# Finding the strain along [001] under uniaxial stress that gives SiC (zinc blende) a wanted uniaxial stress

We want the uniaxial stress of SiC (zinc blende) to be 3.0 GPa, within 0.6 GPa, and vary the strain along [001] under uniaxial stress to get there. The calculations use MACE-MPA-0 in MACE. The calculations are limited to -2.4, -1.2, +1.2 and +2.4 %, and no other settings are possible.

A first calculation at −1.2 % gives −2.9 GPa. The value so far is too low. Since more stretching needs more tensile stress, the next setting should lie on the side that corrects this, so the next run uses +2.4 %. It gives 6.0 GPa. A linear estimate through the two latest runs points to about +1.2 %. Taking the nearest setting, +1.2 %, we obtain 3.0 GPa. Since this lies within the tolerance, the setting is accepted and the search ends.